The question here is which biaxial strain in the (001) plane brings the density of Mn2FeCo (Immm) to 8.434 g/cm³ within 0.010 g/cm³. It is answered with PBEsol calculations in VASP. The choice is limited to 0, +0.8, +1.6 and +2.4 %, because runs were possible only at these settings.

The search begins at 0 %, and the result there is 8.696 g/cm³.

Up to this point the value was too high. It is known that stretching a crystal usually lowers its density, so the search moved to +1.6 % and obtained 8.517 g/cm³.

A linear estimate based on the last two runs points to about +2.34 %. We therefore run at +2.4 %, the closest available setting, and obtain 8.432 g/cm³.

The result lies close enough to 8.434 g/cm³ to count as a match, and the search stopped here.